Choosing the pressure at which CuBiI2Br2 (P2/m) attains a required band gap

We want the pressure at which CuBiI2Br2 (P2/m) has a band gap of 0.640 eV, within 0.010 eV. To find it, runs are made with r2SCAN+rVV10 in VASP 6.6.1. All structures had first been relaxed with PBE+D3(BJ), and the calculations were then done on them. Runs are possible at 0, 1.5, 3, 4.5 and 6 GPa and at no other settings.

We begin at 1.5 GPa, which gives 0.587 eV.

The result falls short of the target, but it does not tell us which way to go. A second run at 0 GPa gives 0.522 eV.

The last two points, joined by a straight line, reach the target at about 2.7 GPa. The closest available setting, 3 GPa, gives 0.642 eV.

This is within the tolerance of the target, and the search is complete.

The table below lists every run described above, in the order in which it was carried out.

```
pressure (GPa)  band gap (eV)
1.5                     0.587
0                       0.522
3                       0.642
```